Choosing the biaxial strain in the (11-20) plane that gives LiAlO2 (R-3m) its target mean nearest-neighbour distance

Task: determine the biaxial strain in the (11-20) plane for which the mean nearest-neighbour distance of LiAlO2 (R-3m) equals 1.9480 Å to within 0.0010 Å, using PBEsol calculations in VASP. The runs are restricted to -0.8, 0, +0.8 and +1.6 %, and no other settings are available.

We start at 0 % and obtain 1.9616 Å. The current result is too high. Given that stretching a crystal usually moves its atoms apart, -0.8 % is the sensible next choice, and it yields 1.9474 Å. This is within the tolerance of the target, so the search ends here.